Density of Cd4HgSe4S (R3m) as a function of share of Cd replaced by Mg

At which share of Cd replaced by Mg does the density of Cd4HgSe4S (R3m) reach 5.124 g/cm³, within 0.090 g/cm³? Calculations with PET-OMAD-S in UPET 0.3.1 are used to find out. The available settings are limited to 0, 37.5, 50, 75 and 100 %.

The search opens with a run at 0 %. The result is 6.014 g/cm³.

Run one used an extreme setting, and its value was too high. That leaves settings on one side only, and 50 % comes next, giving 5.108 g/cm³.

That falls within tolerance, which finishes the search in two runs.

For exactly 5.124 g/cm³, interpolating between the runs gives a setting of about 49.1 %.